We searched 12 crystals of four elements for a maximum zone-centre phonon frequency without LO shift of 792 cm⁻¹ within 20 cm⁻¹, running SevenNet-0 in SevenNet on one candidate at a time. The mean nearest-neighbour distance of each candidate was known from earlier calculations:

| candidate | structure | mean nearest-neighbour distance (Å) |
|---|---|---|
| SrMg2CO | P3m1 | 2.3358 |
| LaGdAs2O8 | I-4m2 | 1.8404 |
| SrCaNb2O6 | P4/mmm | 2.1941 |
| Ce2ZrNiO6 | Fm-3m | 2.1707 |
| SrCuOF | P4/nmm | 2.3318 |
| ZnCrInFe | P4mm | 2.5413 |
| Sr2YTaO6 | Amm2 | 2.0984 |
| ZrHfRe2Si2 | Pm | 2.5855 |
| SnPbSO2 | P4/mmm | 2.3404 |
| Ca2ZrTaO6 | P4/mmm | 2.1939 |
| Ba2WPbO6 | I4/m | 2.1798 |
| KInCu2O4 | Amm2 | 1.9988 |

Earlier results for crystals of four elements showed that those with a larger mean nearest-neighbour distance mostly had a lower maximum zone-centre phonon frequency without LO shift, and this guided the choice.

The maximum zone-centre phonon frequency without LO shift of SrCuOF, the first candidate, was 373 cm⁻¹. This was too low, so the next candidate had a smaller mean nearest-neighbour distance: LaGdAs2O8, at 1.8404 Å. It gave 819 cm⁻¹. Too high: the next choice was Sr2YTaO6, whose mean nearest-neighbour distance was larger at 2.0984 Å. The result was 801 cm⁻¹. This was the crystal the search had been looking for, found after three runs.